Goal: among 12 films that contain sulfur, one with an electron affinity of 4.153 eV, within 0.100 eV. Candidates run one by one with HSE06 in the unnamed plane-wave code.

The table gives the band gap of each candidate, taken from earlier calculations.

| candidate | crystal structure | film | band gap (eV) |
|---|---|---|---|
| Ag2GeTeS2(010) | Imm2 | 5.9 Å | 1.240 |
| Ba2SrS3(001) | Immm | 13.2 Å | 3.008 |
| CdHgS2(100) | Pna2_1 | 14.3 Å | 1.674 |
| Mg2ZnSe2S(100) | Cmc2_1 | 18.5 Å | 3.580 |
| Cd2SeS(110) | I-42d | 8.4 Å | 2.414 |
| Cu2GeSe2S(100) | Cmc2_1 | 11.5 Å | 1.496 |
| Bi2SO2(001) | Pnnm | 9.5 Å | 1.284 |
| AgSbS(100) | Pnma | 6.2 Å | 0.978 |
| Sc2TeS2(010) | Immm | 7.6 Å | 2.014 |
| ZnAlPS(11-20) | R3m | 5.7 Å | 1.945 |
| Ca2SF2(11-20) | P-3m1 | 9.7 Å | 3.929 |
| InAg2BS4(100) | I-4 | 5.5 Å | 2.129 |

Earlier results for films that contain sulfur show that those with a larger band gap mostly have a smaller electron affinity. This guides the choice.

Beginning with Ca2SF2(11-20), the result is 1.290 eV.

The result is too low, so Cu2GeSe2S(100) follows, its band gap smaller at 1.496 eV. Result 3.987 eV.

The last two results, joined by a straight line, reach the target at a band gap of approximately 1.346 eV. The next candidate is therefore Bi2SO2(001) (1.284 eV), giving 3.857 eV.

Bi2SO2(001) moved away from the target, against the rule of thumb, so band gap is not all that counts. The search continues. Being too low, the result points towards a smaller band gap, so AgSbS(100) is tried next. Its band gap is 0.978 eV, and it yields 4.195 eV.

That meets the target. The search ends with this crystal after four runs.